The search covers 9 crystals of space group I-42m, with the goal of a transverse speed of sound of 3.4 km/s to within 0.1 km/s. Candidates are calculated one by one with MACE-MPA-0 as implemented in MACE 0.3.16.

The mean atomic mass of each candidate is already known and is listed in the table below.

```
candidate   mean atomic mass (u)
Al4As3P                     45.5
Al4AsP3                     34.5
GaCu2BS4                    42.0
Zn2GaAgTe4                 102.3
In2CdGeP4                   67.3
In2CdGeSb4                 112.7
Pd4SeO3                     69.1
In2CdGeBi4                 156.3
In2CdGeAs4                  89.3
```

The choice is guided by earlier results for crystals of space group I-42m, in which a higher mean atomic mass was mostly accompanied by a lower transverse speed of sound.

The first candidate is In2CdGeBi4, whose transverse speed of sound comes out as 1.1 km/s. The result lies below the target, so the search turns to In2CdGeP4, whose mean atomic mass of 67.3 u is lower. Its calculated value is 2.4 km/s. Because the last result is too low, the search moves to a crystal with a lower mean atomic mass, namely Al4AsP3 (34.5 u). The result is 4.0 km/s. From the last two results, a linear estimate puts the target at a mean atomic mass of about 46.8 u. The best match among the remaining candidates is Al4As3P, with 45.5 u. It gives 3.4 km/s. This crystal meets the target of 3.4 km/s within the tolerance, and the search ends after four runs.